Finding the pressure that gives La2AlFeO6 (Fm-3m) a desired lattice parameter a

We want to find the pressure at which La2AlFeO6 (Fm-3m) has a lattice parameter a of 7.60 Å, to within 0.01 Å, using r2SCAN+rVV10 calculations in the unnamed plane-wave code. Calculations are available only at the following settings: 0, 2.5, 5 and 7.5 GPa.

At 0 GPa, the first run gives 7.69 Å. With the result too high, we can rely on a simple physical fact: pressure usually shortens the lattice parameters. The setting that this suggests next is 5 GPa, and it gives 7.63 Å. The last two runs, joined by a straight line, suggest about 7.5 GPa. We therefore try 7.5 GPa, the nearest available setting, which gives 7.60 Å. The result lies within the tolerance of the target value, so no further runs are needed.